## Candidate search for a specified lattice parameter a among crystals of the CsCl type

Calculations with MS2 in GPAW 26.7.0 were run on one candidate at a time to find which of 9 crystals of the CsCl type had a lattice parameter a of 3.263 Å, within 0.040 Å.

The table below gives the known mean atomic mass of each candidate.

```
candidate	mean atomic mass (u)
ScCu	54
TlCl	120
MnAu	126
MnPd	81
TlBr	142
RuSi	65
MnZn	60
LiHg	104
TlI	166
```

Candidates were picked using a trend seen in earlier results for crystals of the CsCl type, where those with a higher mean atomic mass mostly showed a larger lattice parameter a. TlI was calculated first and gave 4.185 Å. Since the last result exceeded the target, MnPd was tried next, as its mean atomic mass of 81 u was lower. It gave 3.094 Å. A straight line through the last two results gave about 94 u for the mean atomic mass at the target. The candidate left closest to this was LiHg, at 104 u, and it gave 3.266 Å. This crystal was accepted as the one sought, which ended the search.